The aim is to identify the biaxial strain in the (10-10) plane for which the in-plane stress of Ti3Al2Mo3C4 (P3m1) equals 7.14 GPa to within 0.80 GPa. This is addressed by calculations with VASP 6.6.1 at the PBE level. Only the settings -2, -1, +1 and +2 % could be sampled in the runs.

The initial run is performed at −1 % and gives −4.02 GPa. The last value was found to be too low. This points to the side of +1 %, because more stretching needs more tensile stress, and a value of 3.79 GPa was obtained with that setting. Assuming a linear dependence between the last two points, the target would be reached at about +1.9 %. At +2 %, the nearest setting available, 7.32 GPa is obtained. This result meets the target within the tolerance. The search was accordingly concluded, three runs having been made in all.